This search concerned the biaxial strain in its plane needed for GaInSeS (single layer) to reach an effective hole mass of 0.666 mₑ, within 0.006 mₑ. The effective hole mass was calculated with GLLB-SC, using GPAW. These calculations were based on structures that had earlier been relaxed with r2SCAN. The calculations were restricted to the settings -0.75, 0, +0.75 and +1.5 %, and no other values were accessible.

At 0 %, the first run gave 0.713 mₑ. The value lay above the target, but one run did not indicate the direction of change. A second run at +1.5 % gave 0.650 mₑ. The runs at 0 % and +1.5 % lay on either side of the target, so +0.75 % was tried next. The result was 0.678 mₑ. For +0.75 % and +1.5 %, two neighbouring settings, the results enclosed the target of 0.666 mₑ without either coming within the tolerance. I therefore recorded +0.75 % as the closest, with 0.678 mₑ. Along a straight line between the two results, the target was reached at about +1.07 %.

Each run described above appears in the table below, ordered by when it was made.

| strain (%) | hole mass (mₑ) |
|---|---|
| 0 | 0.713 |
| 1.5 | 0.650 |
| 0.75 | 0.678 |